The aim here is to find the share of Zn replaced by Cd at which Zn (hcp) has a mean nearest-neighbour distance of 2.726 Å, give or take 0.004 Å. Each run uses PBEsol in VASP 6.6.1. Runs can be done only at 0, 25, 50, 75 and 100 %, and at no other settings.

Run one is at 25 % and comes out at 2.715 Å.

The result falls short of the target. To see which way to go, a second run at 50 % follows, giving 2.724 Å.

This is close enough to 2.726 Å, and the search ends.